The goal is a band gap of 4.3 eV, within 0.2 eV, among 14 crystals of space group P2. Each candidate is calculated in turn, using PBEsol in SIESTA.

The table below lists the mean nearest-neighbour distance for each candidate, as known from earlier calculations.

\begin{tabular}{lr}
\hline
candidate & mean nearest-neighbour distance (Å) \\
\hline
TaNbIn2O8 & 1.9640 \\
LaYTaNbO8 & 1.9897 \\
Al2Ga2SbAs2P & 2.4601 \\
ZrSiGeO6 & 1.7092 \\
YTaNbAlO8 & 1.9329 \\
LaTiTaNbO8 & 1.9785 \\
Li6SbAsO8 & 1.9607 \\
InCu9Sn2 & 2.5677 \\
ZrTaNbSi6 & 2.5929 \\
HfTiMo2O8 & 1.9848 \\
LaYTa2O8 & 1.9898 \\
ZrTaMoSi6 & 2.5603 \\
ZrHfSiO6 & 1.7706 \\
Li6NbAsO8 & 1.9434 \\
\hline
\end{tabular}

For crystals of space group P2, earlier results mostly pair a larger mean nearest-neighbour distance with a smaller band gap. Candidates are picked with this in mind.

1. For Li6SbAsO8, the first candidate, the result is 2.8 eV.
2. With the result too low, we turn to ZrSiGeO6, which has a smaller mean nearest-neighbour distance (1.7092 Å). Result: 4.4 eV.

The search is therefore over: this crystal meets 4.3 eV.